**Setting the density of W2Mo2Se3S5 (Pm) by strain along [100] under uniaxial stress**

At which strain along [100] under uniaxial stress does the density of W2Mo2Se3S5 (Pm) reach 7.302 g/cm³, within 0.010 g/cm³? Calculations with PBE+D3(BJ) in VASP are used to find out. For this, the options are -2.4, -1.2, 0, +1.2 and +2.4 %, with nothing outside that list.

We start at 0 %, which gives 7.215 g/cm³. -1.2 % comes next, because the value is too low and stretching a crystal usually lowers its density. This run gives 7.271 g/cm³.

A linear estimate from the last two runs points to about -1.9 %. The closest setting we can use is -2.4 %, and it gives 7.327 g/cm³. None of the available settings works. Results for -2.4 % and -1.2 % lie on either side of 7.302 g/cm³, and there is no setting in between. Of the two, -2.4 % is closer at 7.327 g/cm³, and a straight-line estimate reaches 7.302 g/cm³ at about -1.9 %.